### Tuning the minimum direct gap of ScAlGaInO6 (R3) by strain along [0001] under uniaxial stress

At which strain along [0001] under uniaxial stress does the minimum direct gap of ScAlGaInO6 (R3) reach 3.059 eV, within 0.007 eV? This was determined by AM05 calculations in SIESTA. Structural relaxation was carried out beforehand with PBEsol, and the resulting structures were used without further change. Results can be obtained at -0.75, 0, +0.75 and +1.5 %, but not at intermediate or further settings.

At 0 %, the initial calculation yields 3.079 eV. As the value exceeds the target and the direction is not yet known, the next run is placed at -0.75 %. It gives 3.107 eV.

A straight line through the last two runs reaches the target at about +0.54 %. The nearest available setting, +0.75 %, gives 3.046 eV. The search ends without a setting that satisfies the tolerance. The target, 3.059 eV, falls between the results for the adjacent settings 0 % and +0.75 %. Of these, +0.75 % comes closest, giving 3.046 eV. Interpolating linearly, the target would be reached at approximately +0.45 %.